A search among crystals of space group R3m for a given mean nearest-neighbour distance

The search looks among 10 crystals of space group R3m for one with a mean nearest-neighbour distance of 2.4153 Å ± 0.0100 Å. Candidates are calculated one by one with r2SCAN+D3(BJ) in GPAW.

The mean atomic mass of each candidate, known beforehand, is listed here.

```
candidate  mean atomic mass (u)
Al2SeS                     41.2
AsP                        52.9
GaInS2                     62.2
TiWS4                      60.0
AlBSbAs                    58.6
TiSeS                      53.0
Ga2TeSe                    86.5
AlGaO3                     28.9
Ga2SeS                     62.6
In2SeS                     85.2
```

Among crystals of space group R3m, a higher mean atomic mass has mostly gone with a larger mean nearest-neighbour distance in earlier results, and the search uses this as a guide.

We start with TiSeS: 2.4766 Å.

To bring the value down, AsP is chosen for its lower mean atomic mass of 52.9 u. It yields 2.4145 Å.

This crystal fits the requirement within the tolerance, which completes the search after two runs.